The question here is which biaxial strain in the (10-10) plane brings the minimum direct gap of LaYO3 (P3m1) to 6.233 eV, within 0.020 eV. We answer it with HSE06@PBE calculations in GPAW. The structures themselves were not relaxed in these calculations. That step had been done earlier with r2SCAN. The choice is limited to the settings that can actually be calculated, namely 0, +1.5, +3 and +4.5 %.

To begin with, a run at 0 % gives 6.353 eV. The opening run sat at one end of the range of settings, and its value was too high. With only one direction left to explore, we move to +1.5 %, which produces 6.332 eV. The value is heading toward the target but falls short, so we push on to +3 %, which gives 6.220 eV. This meets the target of 6.233 eV within the tolerance, so no further runs are needed. In all, the search took three runs.